Screening crystals of space group P4/mmm by minimum direct gap

The task was to find, among 8 crystals of space group P4/mmm, one whose minimum direct gap was 2.45 eV within 0.10 eV. Candidates were calculated one at a time with PBEsol0 in VASP 6.6.1. The structures had been relaxed beforehand with PBE. The table gives the mean atomic mass of each candidate, known in advance.

| candidate | mean atomic mass (u) |
|---|---|
| YScN2 | 40 |
| NaLaTi2O6 | 35 |
| ScAlN2 | 25 |
| BaSrTi2O6 | 42 |
| BaSrHf2O6 | 68 |
| BaSrZr2O6 | 50 |
| Ba2TiSnO6 | 54 |
| ScInN2 | 47 |

For crystals of space group P4/mmm, a higher mean atomic mass had mostly come with a larger minimum direct gap in earlier results, so the search followed that trend. For the first candidate, BaSrZr2O6, the minimum direct gap came out as 5.49 eV. The result was above the target, so ScAlN2 came next, at a lower mean atomic mass of 25 u. It gave 2.50 eV. This crystal was the one sought, which ended the search.